## Tuning the volume per atom of Mg (hcp) by pressure

At which pressure does the volume per atom of Mg (hcp) reach 21.26 Å³, within 0.05 Å³? Calculations with LDA in SIESTA 5.4.2 answer this. Runs are available only at 0, 0.5, 1 and 2 GPa.

The run at 0 GPa comes first and gives 21.54 Å³.

It is known that pressure lowers the volume per atom. The value so far being too high, 1 GPa was chosen next and gave 21.06 Å³.

A linear estimate points to roughly 0.58 GPa, so the next run is at the nearest setting, 0.5 GPa. It gives 21.29 Å³.

The value is close enough to the target, so no further run is needed. The search took three runs.

Below, each run appears in the order in which it was made.

```
pressure (GPa),volume per atom (Å³)
0,21.54
1,21.06
0.5,21.29
```